Here the target is a density of 7.439 g/cm³ for TiPtGe (half-Heusler), within 0.100 g/cm³, and the quantity we vary is the share of Pt replaced by Pd. Calculations are done with PBEsol in Quantum ESPRESSO 7.5. Keep in mind that calculations are available only at 0, 25, 50, 75 and 100 %, so the answer has to be one of these settings.

At 75 %, the first calculation yields 8.093 g/cm³. This is too high, and one run does not tell us which way to go. A second run at 50 % gives 8.777 g/cm³. Drawing a straight line through the last two results, we expect the target at about 99 %. The nearest setting we can use is 100 %, and it gives 7.405 g/cm³. The target is met within the tolerance, and the search is complete.